For Ga2O3 (C2/m), the biaxial strain in the (010) plane was varied to bring the density to 6.046 g/cm³, within 0.010 g/cm³. Each run was a PBEsol calculation in VASP. Runs were possible only at the settings -3, -2, -1 and 0 %, so the calculations were limited to these values.

At 0 %, the first calculation gave 5.885 g/cm³. At this point the value was too low. From physics, stretching a crystal usually lowers its density. Following this, -1 % was run next and gave 5.967 g/cm³. The last two runs, joined by a straight line, pointed to about -2.0 %. Since the nearest available setting was -2 %, the run was made there. It gave 6.049 g/cm³. This result was close enough to the target of 6.046 g/cm³, and the search was stopped after three runs.